### Finding the biaxial strain in the (010) plane that gives CuAg11Sn4 (Fmm2) a chosen volume per atom

The task is to find the biaxial strain in the (010) plane at which CuAg11Sn4 (Fmm2) has a volume per atom of 18.29 Å³. A result within 0.04 Å³ counts. We use PET-OMAD-S in UPET. The available settings are -3, -1.5, 0, +1.5 and +3 %. No values in between can be computed here.

We begin with a run at +1.5 %. It returns 18.00 Å³. So far the value is too low. Since stretching a crystal usually gives it more volume, the search moves to +3 %. That run gives 18.31 Å³. This is within the tolerance, and the search ends. In total we made two runs. An interpolation between runs puts exactly 18.29 Å³ at roughly +2.90 %.